Question: which of the 10 crystals that contain ruthenium has a degree of spin polarisation near the Fermi level of 36 %, within 1 %? The degree of spin polarisation near the Fermi level is calculated with AM05 in VASP 6.6.1, one candidate at a time. Before these calculations, the structures had been relaxed with PBE.

Candidates and their known mean atomic mass:

```json
[
  {"candidate": "HfRuPb2O6", "structure": "P4/mmm", "mean atomic mass (u)": 79.0},
  {"candidate": "Al3CoCuRu", "structure": "Amm2", "mean atomic mass (u)": 50.7},
  {"candidate": "SrRuO3", "structure": "I4/mcm", "mean atomic mass (u)": 47.3},
  {"candidate": "Cr2AuRuO4", "structure": "C2/m", "mean atomic mass (u)": 58.3},
  {"candidate": "SrRuO3", "structure": "Imma", "mean atomic mass (u)": 47.3},
  {"candidate": "NbRuO4", "structure": "Cmmm", "mean atomic mass (u)": 43.0},
  {"candidate": "NiAgRu", "structure": "Fmm2", "mean atomic mass (u)": 89.2},
  {"candidate": "TiRuO4", "structure": "Cmmm", "mean atomic mass (u)": 35.5},
  {"candidate": "PdRuGe", "structure": "P4/nmm", "mean atomic mass (u)": 93.4},
  {"candidate": "BaSrRu2O6", "structure": "Fm-3m", "mean atomic mass (u)": 52.3}
]
```

The choice is guided by earlier results for crystals that contain ruthenium, in which those with a higher mean atomic mass mostly have a lower degree of spin polarisation near the Fermi level.

Starting with HfRuPb2O6, the degree of spin polarisation near the Fermi level comes out as 9 %.

Too low, so a crystal with a lower mean atomic mass is next: TiRuO4, with mean atomic mass 35.5 u. It gives 36 %.

TiRuO4 meets the target with 36 %, after two runs.